For Sc6InN7 (R-3m) I look for the strain along [11-20] under uniaxial stress at which the volume per atom comes to 11.912 Å³, within 0.008 Å³, using PBE calculations in VASP. The runs I have available cover 0, +0.75, +1.5 and +2.25 % and nothing in between.

Starting at 0 %, I find 11.747 Å³. Since the value is too low and stretching a crystal usually gives it more volume, I shift to +1.5 %. The result there is 11.854 Å³.

Drawing a straight line through the last two results, I expect the target near +2.31 %. I take the closest available setting, +2.25 %, and get 11.909 Å³. That is within the tolerance, so I stop here.